## Crystals that contain magnesium with a desired Debye temperature

Using LAMMPS with rigid-ion Morse, we screen 10 crystals that contain magnesium one by one for a Debye temperature of 699.7 K within 10.0 K. Earlier calculations give the volume per atom of each candidate:

| candidate | structure | volume per atom (Å³) |
|---|---|---|
| MgZnGeO4 | I2_12_12_1 | 12.196 |
| Mg2SiSnO6 | Cc | 11.006 |
| Mg2Co3O5 | Imm2 | 12.056 |
| MgZn3Sn2O8 | R-3m | 11.328 |
| MgSiO3 | R32 | 9.104 |
| Mg4SiSnO8 | P2/m | 10.274 |
| Mg4ZrSiO8 | C2/m | 11.114 |
| MgNi2O3 | P-3m1 | 9.301 |
| Sr3MgO4 | Pm-3m | 15.635 |
| Mg3Zn4O7 | R3m | 11.847 |

For crystals that contain magnesium, earlier results link a larger volume per atom mostly to a lower Debye temperature. This guides the selection. The calculation begins with Mg4ZrSiO8 and yields 615.3 K. The value is too low. MgNi2O3, with a smaller volume per atom (9.301 Å³), gives 695.7 K. The target is reached by MgNi2O3, at 695.7 K.